Finding the biaxial strain in the (001) plane that gives LaClO (P4/nmm) a chosen band gap

Here is our question. At which biaxial strain in the (001) plane does the band gap of LaClO (P4/nmm) reach 4.002 eV, within 0.010 eV? We answer it with PBE calculations in Elk 10.4.9. Only the following settings can be chosen for a run: -3, -1.5, 0, +1.5 and +3 %.

First we try 0 %. We obtain 4.079 eV. The result is above the target. We do not yet know the direction to move. We try −3 % and get 3.933 eV. A straight line through the two latest points crosses the target at roughly −1.6 %. So we go to −1.5 %, the nearest setting. This gives 4.006 eV. That is what we wanted. The target of 4.002 eV is reached within the tolerance, and the search ends after three runs.